Which of the lanthanum-doped crystals that contain oxygen reaches a chosen substitution energy

Using MACE-MPA-0 in MACE, we calculate the substitution energy of 9 lanthanum-doped crystals that contain oxygen one after the other until one reaches 2.073 eV within 0.100 eV. The starting point is the change in volume per atom of each candidate, which earlier calculations supply as follows.

| candidate | crystal structure | defect | change in volume (%) |
|---|---|---|---|
| Ba2NbRuO6 | Fm-3m | La-doped, cell of 40 atoms | −0.596 |
| BaTiO3 | Amm2 | La-doped, cell of 30 atoms | −2.238 |
| ZrHfO4 | Pban | La-doped, cell of 24 atoms | 5.258 |
| SrSc2O4 | Cmcm | La-doped, cell of 42 atoms | −0.269 |
| Zn2CdO3 | P3m1 | La-doped, cell of 24 atoms | 2.680 |
| Ba2SrTi3O9 | Amm2 | La-doped, cell of 30 atoms | −1.965 |
| Mg3Zn5O8 | Imm2 | La-doped, cell of 32 atoms | 4.686 |
| HfO2 | P4_2/nmc | La-doped, +0.75% biaxial strain in the (001) plane, cell of 24 atoms | 6.675 |
| Sr4As2O | I4/mmm | La-doped, cell of 35 atoms | −0.246 |

The choice of candidates draws on earlier results for lanthanum-doped crystals that contain oxygen: within this group, a higher substitution energy mostly accompanies a larger change in volume per atom.

We begin with La-doped ZrHfO4, which gives 1.737 eV. Since the result falls short of the target, the next candidate has a larger change in volume per atom. We take La-doped HfO2 (6.675 %) and find 2.129 eV. Here the result agrees with the target of 2.073 eV, which identifies this crystal as the one sought.